## Finding the biaxial strain in the (0001) plane that gives ScGaN2 (R-3m) a chosen density

The aim is a density of 5.582 g/cm³ for ScGaN2 (R-3m), within 0.009 g/cm³, and the setting to vary is the biaxial strain in the (0001) plane. Each run is a PBE calculation in VASP. My calculations are limited to the following settings: -1, -0.5, 0, +0.5 and +1 %.

The first run, at -1 %, gives 5.650 g/cm³.

The value so far is too high. Since stretching a crystal usually lowers its density, I move to 0 %, which gives 5.562 g/cm³.

The target lies between the results at -1 % and 0 %, so I try -0.5 %, which lies between the two. It gives 5.605 g/cm³.

I cannot reach 5.582 g/cm³ with the settings available. The neighbours -0.5 % and 0 % bracket it without either being within the tolerance. My best choice is 0 %, with 5.562 g/cm³, and a straight line between the two results suggests about -0.23 %.